Which of the crystals of space group R3 has the wanted volume per atom?

Out of 12 crystals of space group R3, we wanted the one whose volume per atom is 12.6 Å³, give or take 0.4 Å³. Each candidate was calculated in turn with PBEsol, using VASP.

The table below gives the mean atomic mass of each candidate, which was known in advance.

```
candidate    mean atomic mass (u)
Cr2AlCuSe6                     67
Pd4Sb4TeSe3                   106
Li2TaOsO6                      48
K2NbBiO6                       48
TiCd2SnO6                      49
YAl2Ga5O12                     34
FeCoSb2O6                      45
YAlIn2O6                       44
CaNb2O6                        36
Al3BiO6                        39
In8AsN7                        68
TiFe2BiO6                      46
```

Earlier results for crystals of space group R3 show that those with a higher mean atomic mass mostly have a larger volume per atom. That gives a sensible way to choose which candidate to try. The first candidate is Al3BiO6, and its volume per atom comes out at 10.0 Å³. That is too low, so the next candidate should have a higher mean atomic mass: TiCd2SnO6, with a mean atomic mass of 49 u. It gives 12.4 Å³. That is close enough to 12.6 Å³, so the search stops with this crystal.